Which strain along [001] under uniaxial stress brings the volume per atom of Si3Ge3N8 (C2) to a set value?

For Si3Ge3N8 (C2), find the strain along [001] under uniaxial stress that gives a volume per atom of 10.541 Å³, to within 0.007 Å³. You compute each setting with PBEsol in GPAW 26.7.0. You can run the calculation only at -4.5, -3, -1.5 and 0 %.

The first run, at -3 %, gives 10.445 Å³.

The current value is too low. From physics we know that stretching a crystal usually gives it more volume, so 0 % is the sensible next choice. It yields 10.539 Å³. That meets the target within the tolerance. The search ends here, after two runs.